**Finding the pressure at which TiWN2 (R-3m) reaches a target lattice parameter a**

At which pressure does the lattice parameter a of TiWN2 (R-3m) come to 2.984 Å, within 0.002 Å? This was determined from PET-OMAD-S calculations in UPET 0.3.1. Only the settings 0, 4, 8 and 16 GPa are accessible in the present set of runs.

Starting from 16 GPa, we obtain 2.963 Å. At this stage the result was too low. It is known that pressure usually shortens the lattice parameters, so 4 GPa was chosen next, giving 2.993 Å. A straight line through the last two runs reaches the target at about 7.6 GPa. The nearest available setting, 8 GPa, gives 2.983 Å. Since this result is within the tolerance, no further runs were needed. In total, the search took three runs.